To find at which share of Se replaced by S the volume per atom of Pb2TeSe (Pmmm) comes to 31.3 Å³, within 0.1 Å³, we ran calculations with PET-OMat-S in UPET. Runs are possible at 0, 33.3, 66.7 and 100 % and at no other setting.

The search begins at 66.7 %. The result is 31.8 Å³. This is too high, and one run alone does not show which way to go, so a second run is made at 100 %. It gives 31.3 Å³. With this result inside the tolerance, the search for 31.3 Å³ is complete after two runs.